This part of the data set asks at which biaxial strain in the (001) plane the effective hole mass of Si2GeSnO8 (Pm) reaches 1.413 mₑ, within 0.009 mₑ. The answer comes from calculations with PBEsol in VASP 6.6.1. Calculations exist at -1.5, -0.75, 0, +0.75 and +1.5 %. Settings in between were not run.

At 0 %, the first calculation gives 1.367 mₑ.

Too low so far. A second point is needed to find the direction, and the run at -1.5 % gives 1.521 mₑ.

Drawing a straight line through the last two results puts the target near -0.45 %. The closest setting that can be used is -0.75 %, and it gives 1.416 mₑ.

This is within the tolerance, and the search ends after three runs.